The aim is to identify, among 10 crystals that contain lanthanum, a crystal whose effective hole mass is 1.4 mₑ within 0.1 mₑ. Calculations with AM05 in SIESTA 5.4.2 are performed on one candidate at a time. The atomic positions and cell shapes were taken from earlier relaxations carried out with r2SCAN. Previous calculations have established the minimum direct gap of each candidate, and these values are summarized in the table.

\begin{tabular}{lr}
\hline
candidate & minimum direct gap (eV) \\
\hline
LaSc3O6 (Imm2) & 3.52 \\
LaScO3 (P3m1) & 3.74 \\
LaScB2Te6 (R-3) & 1.10 \\
LaScB2S6 (R-3) & 1.95 \\
La2AlBiO6 (P-6m2) & 2.83 \\
La2LuAlO6 (P-6m2) & 3.54 \\
LaLuTaNbO8 (P2) & 3.66 \\
LiLaNb2O7 (I-4m2) & 1.75 \\
LiLaTa2O7 (I-4m2) & 2.40 \\
La2ScAlO6 (P-6m2) & 3.32 \\
\hline
\end{tabular}

Among crystals that contain lanthanum, previous calculations indicate that a larger minimum direct gap generally accompanies a larger effective hole mass. The search is directed accordingly. The initial candidate, La2ScAlO6, gives a value of 2.3 mₑ. This result is too high, so a crystal with a smaller minimum direct gap is taken next: LiLaNb2O7, whose minimum direct gap is 1.75 eV. It gives 1.5 mₑ. The value lies within the tolerance of the target, and the crystal sought has been identified after two runs.